**Finding a crystal with the right electron affinity among films with (11-20) faces that contain oxygen**

Our goal is to find, among 13 films with (11-20) faces that contain oxygen, a crystal with an electron affinity of 2.44 eV, to within 0.20 eV. The electron affinity is calculated with PBE in VASP, one candidate at a time. These calculations use structures that were relaxed with a different method, PBEsol. Earlier calculations give us the band gap of every candidate, as listed here:

| candidate | crystal structure | film | band gap (eV) |
|---|---|---|---|
| Sc2O3(11-20) | R3m | 10.2 Å | 3.73 |
| LaOF(11-20) | R-3m | 8.0 Å | 3.65 |
| MgZn3O4(11-20) | R3m | 8.1 Å | 1.60 |
| Li2TaNbO6(11-20) | R-3 | 10.3 Å | 3.18 |
| MgO2(11-20) | R-3m | 4.8 Å | 2.00 |
| La2ScAlO6(11-20) | R-3 | 11.1 Å | 3.82 |
| Li2NbBiO6(11-20) | R-3 | 7.8 Å | 1.08 |
| LaCuO2(11-20) | R-3m | 5.7 Å | 1.74 |
| MgZn2O3(11-20) | P3m1 | 9.7 Å | 1.64 |
| SrMoSnO6(11-20) | P312 | 10.7 Å | 1.59 |
| YAlO3(11-20) | P3m1 | 9.9 Å | 3.40 |
| LiTaO3(11-20) | R3c | 5.1 Å | 3.95 |
| MgZnO2(11-20) | R-3m | 9.0 Å | 1.14 |

Earlier results give a useful rule for films with (11-20) faces that contain oxygen: where the band gap is larger, the electron affinity is mostly smaller. We let this guide the choice. The first candidate is Sc2O3(11-20), which gives 1.51 eV. This is below the target. The next crystal is Li2TaNbO6(11-20), whose band gap of 3.18 eV is smaller. It gives 3.82 eV. A straight line through the last two results puts the target at a band gap of about 3.51 eV. Of the crystals left, YAlO3(11-20) comes closest with 3.40 eV, and it gives 2.50 eV. That settles it: this is the crystal we were looking for, found after three runs.